Searching crystals of four elements for a target effective electron mass

I ask which of 11 crystals of four elements has an effective electron mass of 0.41 mₑ, within 0.02 mₑ, and calculate the effective electron mass one candidate at a time with PBE+D3 in CP2K. For each candidate, earlier calculations provide the band gap, which I list below.

```json
[
  {"candidate": "AlGa3AsP3", "structure": "Cm", "band gap (eV)": 1.35},
  {"candidate": "MgZn3Cd2O6", "structure": "Cm", "band gap (eV)": 0.57},
  {"candidate": "Li4PbSe2I2", "structure": "P4/mmm", "band gap (eV)": 0.76},
  {"candidate": "Ca4SnPbO8", "structure": "P2/m", "band gap (eV)": 1.88},
  {"candidate": "CaMgCd2Cl8", "structure": "P2/m", "band gap (eV)": 3.71},
  {"candidate": "Al3Ga4SbAs6", "structure": "I-4m2", "band gap (eV)": 0.61},
  {"candidate": "BaLiB3S6", "structure": "Cc", "band gap (eV)": 2.85},
  {"candidate": "Na2Li2SeS3", "structure": "P3m1", "band gap (eV)": 0.83},
  {"candidate": "CuCNO", "structure": "R3m", "band gap (eV)": 1.33},
  {"candidate": "LiAs2HO6", "structure": "R32", "band gap (eV)": 0.45},
  {"candidate": "GaBSbAs", "structure": "R3m", "band gap (eV)": 0.72}
]
```

Among crystals of four elements, a larger band gap has mostly gone with a larger effective electron mass in earlier results, and I rely on this to choose among the candidates.

For the first candidate, LiAs2HO6, the calculation gives 0.16 mₑ. Too low. A crystal with a larger band gap comes next, namely Na2Li2SeS3 at 0.83 eV, which gives 0.42 mₑ. This crystal is the one sought, as its value is close enough to 0.41 mₑ to meet the tolerance.